At which biaxial strain in the (0001) plane does Cd4Te2SeS (P3m1) attain a minimum direct gap of 0.543 eV within 0.009 eV? I address this question with r2SCAN in VASP. For this question I was limited to -1.5, -0.75, 0, +0.75 and +1.5 %.

The initial run at 0 % gives a value of 0.584 eV. Since the result is too high and one run does not indicate the direction, I add a run at -0.75 %, which gives 0.540 eV. This is close enough to 0.543 eV to meet the tolerance, and I stopped there. I estimate by interpolation between the runs that 0.543 eV exactly is reached at about -0.699 %.